The search covers 11 crystals that contain germanium, looking for a formation energy of -2.07 eV/atom within 0.05 eV/atom. I calculated the formation energy for one candidate at a time, with PBE+U in VASP. The mean atomic mass of every candidate was known beforehand. Here it is:

| candidate | structure | mean atomic mass (u) |
|---|---|---|
| Eu2Ge5N8 | Pmn2_1 | 51.94 |
| MgVGeO5 | P-1 | 28.48 |
| Li2Mn2Ge2O7 | Ama2 | 29.31 |
| VGe2PbO7 | Ama2 | 46.85 |
| MnFe3GeO7 | P6_3 | 33.92 |
| Na2MnGe2O6 | Fdd2 | 31.11 |
| K3VGe2O7 | P6_3/mmc | 32.73 |
| K3CrGe2O7 | C2/c | 32.81 |
| MnAg2Ge2O6 | Fdd2 | 46.54 |
| Gd2GeAs2 | Ibam | 107.39 |
| CrAgGe2O6 | C2/c | 40.11 |

Earlier results for crystals that contain germanium show that those with a higher mean atomic mass mostly have a higher formation energy. That gives a sensible way to choose which candidate to try. Starting with K3VGe2O7, the calculated formation energy is -2.17 eV/atom. Too low, so the next choice is a crystal whose mean atomic mass is higher. That is MnFe3GeO7, at 33.92 u, and it comes out at -1.76 eV/atom. The result is above the target. I therefore moved to a crystal with a lower mean atomic mass, namely K3CrGe2O7 (32.81 u), which gives -2.10 eV/atom. That is close enough to -2.07 eV/atom, so the search stops with this crystal.